We search 8 films with (100) faces that contain tellurium for one with a density of states near the Fermi level of 0.54 states/eV per atom, allowing 0.01 states/eV per atom either way. Each candidate is calculated on its own, with PBEsol in the unnamed code.

Before we start, it helps to look at the mean nearest-neighbour distance of each candidate. These values come from earlier calculations:

| candidate | crystal structure | film | mean nearest-neighbour distance (Å) |
|---|---|---|---|
| Cu3SbTe4(100) | I-42m | 15.1 Å | 2.54 |
| In2Te(100) | C2/m | 12.9 Å | 2.99 |
| TiZnTe4(100) | P2/m | 17.7 Å | 2.71 |
| Cu2SnTe3(100) | Imm2 | 8.6 Å | 2.55 |
| Sc5GeTe4(100) | I4/m | 4.6 Å | 2.75 |
| Hf5Si2Ge3Te5(100) | – | 10 Å, Si at the surface | 2.78 |
| PtSnTe4(100) | C2/m | 10.9 Å | 2.75 |
| Hf5Ge3Pb2Te5(100) | – | 10 Å, Pb at the surface | 2.86 |

To choose well, we use what earlier results show for films with (100) faces that contain tellurium, namely that a larger mean nearest-neighbour distance mostly comes with a lower density of states near the Fermi level. We start with Cu2SnTe3(100). Its density of states near the Fermi level comes out as 0.61 states/eV per atom. Too high. So we look for a larger mean nearest-neighbour distance and choose TiZnTe4(100), at 2.71 Å. Its result is 0.53 states/eV per atom. This crystal meets the target of 0.54 states/eV per atom, so no more candidates need to be checked. In total the search took two runs.